This search looks for the shear strain between [11-20] and [1-100] at which the mean nearest-neighbour distance of Sb2TeSe2 (R3m) comes to 2.883 Å, within 0.001 Å. Each run uses HSE06+D3 in VASP 6.6.1. Only the values 0, +0.75, +1.5 and +2.25 % can be sampled in the calculations.

The search begins at 0 %, which gives 2.888 Å. Run one used the outermost setting, and the value came out too high. The remaining settings are all on one side. The search moved to +1.5 %. This run gave 2.879 Å. From a straight line through the last two points, the target lies at about +0.83 %. The run at +0.75 % gives 2.883 Å. This value is close enough to the target. The search is complete after three runs.